Which of 13 crystals that contain oxygen has a maximum zone-centre phonon frequency without LO shift of 3595.6 cm⁻¹, within 80.0 cm⁻¹? The maximum zone-centre phonon frequency without LO shift is calculated with HSE06+D3 in VASP, one candidate at a time.

We already know the mean atomic mass of every candidate. The values are listed here.

```
candidate	structure	mean atomic mass (u)
CO	Pnma	14.00
CO2	Cmce	14.67
N2O	Pnma	14.67
HgO	Pnma	108.29
CO2	Pa-3	14.67
CO2	Pbcn	14.67
CSO	R3m	20.02
CO2	Pnma	14.67
H4CN2O	P-42_1m	7.51
CO2	P4_2/mnm	14.67
Au2C2SN2O	Pm	61.75
HgO	C2/c	108.29
SO2	Aea2	21.35
```

For crystals that contain oxygen, a higher mean atomic mass mostly goes with a lower maximum zone-centre phonon frequency without LO shift. The search uses this trend to pick candidates. For CO2 (P4_2/mnm), the first candidate, the maximum zone-centre phonon frequency without LO shift is 2431.3 cm⁻¹. Too low. The next candidate should have a lower mean atomic mass. H4CN2O, at 7.51 u, gives 3640.4 cm⁻¹. This is the crystal that was looked for. The search took two runs.